This search varies the biaxial strain in the (0001) plane for GaBP2 (P3m1) until its phonon-limited electron mobility at 300 K normal to the strained plane comes within 20.00 cm²/(V s) of 180.47 cm²/(V s). Each run uses PBEsol in Quantum ESPRESSO. The mobility also draws on other calculations: HSE06 bands from VASP, and GGA electron–phonon couplings from Quantum ESPRESSO. Runs are possible only at 0, +1, +2 and +3 %.

The first run, at 0 %, gives 481.90 cm²/(V s). The opening run takes an extreme setting. Its value comes out too high, so only the settings on one side stay in play. Next is +1 %, which gives 340.17 cm²/(V s). A straight line through the last two results puts the target at roughly +2.1 %. At +2 %, the nearest setting available, the value is 172.59 cm²/(V s). With this result inside the tolerance, the search ends. It takes three runs in all.

In order of execution, the runs are as follows.

```
strain (%),phonon-limited electron mobility at 300 K normal to the strained plane (cm²/(V s))
0,481.90
1,340.17
2,172.59
```